We are looking for a crystal with a minimum direct gap of 3.5 eV, give or take 0.1 eV, among 10 films with (100) faces. Each candidate is calculated in turn with PBEsol, using the unnamed plane-wave code.

For each candidate, the mean nearest-neighbour distance from previous calculations is listed below.

| candidate | crystal structure | film | mean nearest-neighbour distance (Å) |
|---|---|---|---|
| Hf2N2O(100) | C2/m | 11.1 Å | 2.07 |
| ZnCd2Te3(100) | Imm2 | 4.5 Å | 2.63 |
| In3SbAsP(100) | Imm2 | 8.7 Å | 2.61 |
| SrYCoO4(100) | I4mm | 3.7 Å | 2.00 |
| Li2ScInO4(100) | I-4m2 | 8.5 Å | 2.09 |
| HfTiO4(100) | C2/m | 12.1 Å | 1.89 |
| CdSO4(100) | Pmn2_1 | 6.5 Å | 1.61 |
| AlGaAg2As2I2(100) | C2 | 6.1 Å | 2.52 |
| CdHgS2(100) | Pna2_1 | 3.6 Å | 2.44 |
| KLaTi2O6(100) | I-42m | 8.2 Å | 1.99 |

Among films with (100) faces, a larger mean nearest-neighbour distance has mostly gone with a smaller minimum direct gap in earlier results. The search uses this as a guide. The first candidate is Li2ScInO4(100), and its minimum direct gap comes out as 3.0 eV. That is too low, so a crystal with a smaller mean nearest-neighbour distance is next: KLaTi2O6(100), whose mean nearest-neighbour distance is 1.99 Å. It gives 2.3 eV. With KLaTi2O6(100) the value moved away from the target rather than towards it, which shows that mean nearest-neighbour distance is not the whole story. The search continues. Since that is too low, CdSO4(100) is run next for its smaller mean nearest-neighbour distance (1.61 Å). It gives 3.4 eV. That matches the target of 3.5 eV. Search closed after three runs.